**Finding a crystal with a given Fermi velocity among crystals that contain selenium**

Calculations with PBE in GPAW were used to find, among 16 crystals that contain selenium, one whose Fermi velocity is 6.94 ×10⁵ m/s, within 0.20 ×10⁵ m/s. One candidate was calculated at a time. Structural relaxation had been carried out beforehand with PBEsol.

The following table lists the mean atomic mass of each candidate, as already known:

| candidate | structure | mean atomic mass (u) |
|---|---|---|
| ZnHgSe2 | R-3m | 105.98 |
| TiSnSe | P3m1 | 81.85 |
| Mn2TeSe | P-6m2 | 79.11 |
| CuAsSe2 | P-4m2 | 74.10 |
| GaAuSe2 | P3m1 | 106.16 |
| CdHgTeSe | Amm2 | 129.89 |
| GaAgSeO | R3m | 68.14 |
| Hg2SeS | R-3m | 128.05 |
| ZnCdSe2 | R-3m | 83.93 |
| ZnHgTeSe | Amm2 | 118.14 |
| TaPbSe2 | P-6m2 | 136.52 |
| AuSe | C2/m | 137.97 |
| SnTeSe | P3m1 | 108.43 |
| CdSe | rock salt | 95.69 |
| ZnSnTeSe | R3m | 97.67 |
| VSe | NiAs type | 64.96 |

In the search, use was made of earlier results for crystals that contain selenium, which show that a higher Fermi velocity is mostly found together with a higher mean atomic mass. The first candidate taken was ZnHgTeSe, and its Fermi velocity came out as 8.00 ×10⁵ m/s. To bring the result down, ZnSnTeSe was taken next, as its mean atomic mass of 97.67 u is lower. It gave 6.43 ×10⁵ m/s. The last two results, joined by a straight line, reach the target at a mean atomic mass of about 104.32 u. The candidate nearest to this, ZnHgSe2 (105.98 u), gave 4.94 ×10⁵ m/s. Against the rule of thumb, ZnHgSe2 took the result further from the target. Evidently the mean atomic mass is not the only thing that matters, and the search went on. To bring the result up, SnTeSe was taken next, as its mean atomic mass of 108.43 u is higher. It gave 6.91 ×10⁵ m/s. The tolerance is met, so this is the crystal that was being looked for.